**Finding a target longitudinal speed of sound among crystals of space group C2/m**

We calculate the longitudinal speed of sound of 13 crystals of space group C2/m one by one with PET-OMAD-S in UPET until one lands within 0.100 km/s of 4.677 km/s. The mean atomic mass is known beforehand for each candidate:

\begin{tabular}{lr}
\hline
candidate & mean atomic mass (u) \\
\hline
NbSb2 & 112.14 \\
Ge8TeSe7 & 78.84 \\
CaMg2C3N6 & 17.40 \\
Hf8C3N3 & 107.57 \\
Hf3CN2 & 95.92 \\
Zr2Hf5C7 & 82.78 \\
Ta3Nb4N7 & 72.32 \\
Sr2CaMgCu4P4 & 51.48 \\
Sn4TeSe2S & 99.06 \\
Na3LuY2S6 & 51.18 \\
AlGa2Cu3O6 & 37.76 \\
Sn4Te2SeS & 105.13 \\
ZrHfTi2S8 & 51.83 \\
\hline
\end{tabular}

Earlier results for crystals of space group C2/m show that a higher mean atomic mass mostly goes with a lower longitudinal speed of sound. This guides the choice of the next candidate.

We start with Hf8C3N3, which gives 5.256 km/s. That is too high, so the next candidate has a higher mean atomic mass: NbSb2, at 112.14 u. It gives 4.727 km/s. This crystal fits the target of 4.677 km/s, and the search stops here.